## A target degree of spin polarisation near the Fermi level among crystals that contain molybdenum

Which of 11 crystals that contain molybdenum has a degree of spin polarisation near the Fermi level of 11.7 %, within 2.0 %? The degree of spin polarisation near the Fermi level is calculated with PW91 in FLEUR MaX-R8.1, one candidate at a time. The calculations start from structures already relaxed with PBEsol. The known mean atomic masses of the candidates are listed below.

| candidate | mean atomic mass (u) |
|---|---|
| In2Fe3Mo3 (R-3m) | 86 |
| CoNi2Mo2 (I4mm) | 74 |
| Ga2Fe3Mo3 (R-3m) | 74 |
| MnMo (Cmmm) | 75 |
| Ba2ZrMoO6 (Fm-3m) | 56 |
| AlCo2Mo (Heusler) | 60 |
| Fe3Mo3Sn2 (R-3m) | 87 |
| MoO2 (rutile) | 43 |
| MoO2 (I4_1/amd) | 43 |
| Al2Fe3Mo3 (R-3m) | 64 |
| CoMo (WC type) | 77 |

Earlier results for crystals that contain molybdenum show that those with a higher mean atomic mass mostly have a lower degree of spin polarisation near the Fermi level, and this guides the choice.

First up is Ga2Fe3Mo3, with a result of 21.2 %.

That lies above the target. Choosing a higher mean atomic mass leads to In2Fe3Mo3, at 86 u, which gives 2.3 %.

A linear estimate puts the target near a mean atomic mass of 80 u, so CoMo, the nearest remaining at 77 u, comes next. The result is 12.9 %.

This crystal meets the target within the tolerance, which ends the search.